Candidates from crystals that contain hafnium with a required formation energy

The question here is which of 14 crystals that contain hafnium has a formation energy of −1.538 eV/atom, within 0.100 eV/atom. The formation energy is calculated one candidate at a time with PBE in VASP 6.6.1. Earlier calculations provide the mean nearest-neighbour distance for every candidate, as summarised below.

```
candidate           mean nearest-neighbour distance (Å)
HfNbB2 (R-3m)                                      2.34
BaCaHf2O6 (Pmm2)                                   2.17
HfTiFe2H2 (Amm2)                                   1.87
Sr2ZrHfO6 (C2/m)                                   2.18
ZrHf2CN2 (Imm2)                                    2.27
HfTi3 (P4/mmm)                                     2.92
Hf5NbN6 (P-3m1)                                    2.25
ZrHf3N2 (Cc)                                       2.24
Rb2HfI6 (Fm-3m)                                    3.15
Zr2HfTaGe4 (Pmmm)                                  2.73
HfRu5 (F-43m)                                      2.68
BaSrZrHfO6 (F-43m)                                 2.26
HfNbO4 (Cmmm)                                      2.07
Hf2Nb3 (Fmmm)                                      2.83
```

Among crystals that contain hafnium, a larger mean nearest-neighbour distance has mostly gone together with a higher formation energy in earlier results. The search uses this as a guide.

We start with BaCaHf2O6, which gives −3.353 eV/atom. This is too low, so a crystal with a larger mean nearest-neighbour distance is next: HfRu5, whose mean nearest-neighbour distance is 2.68 Å. It gives 0.121 eV/atom. A straight line through the last two results places the target at a mean nearest-neighbour distance of about 2.44 Å. The closest remaining candidate is HfNbB2 (2.34 Å), which gives −0.538 eV/atom. That is above the target, so we choose Sr2ZrHfO6, whose mean nearest-neighbour distance of 2.18 Å is smaller. It gives −3.360 eV/atom. From a linear estimate through the last two results, the target lies near a mean nearest-neighbour distance of 2.28 Å. The closest remaining candidate is ZrHf2CN2, at 2.27 Å, which gives −1.555 eV/atom. This crystal is the one sought, and the search ends with five runs in total.